Calculations at the r2SCAN level in VASP 6.6.1 were used to locate the pressure at which BiSb3Te4Se2 (Imm2) attains a mean nearest-neighbour distance of 2.9973 Å, to within 0.0005 Å. Runs can be carried out only at 0, 0.5, 1 and 1.5 GPa, with no intermediate settings.

The search starts at 0 GPa with a result of 3.0029 Å.

So far the value is too high. It is known that pressure usually brings the atoms closer together, and the search therefore continues with 1 GPa, for which we obtain 2.9974 Å.

With this result inside the tolerance, the search stops, having taken two runs in total.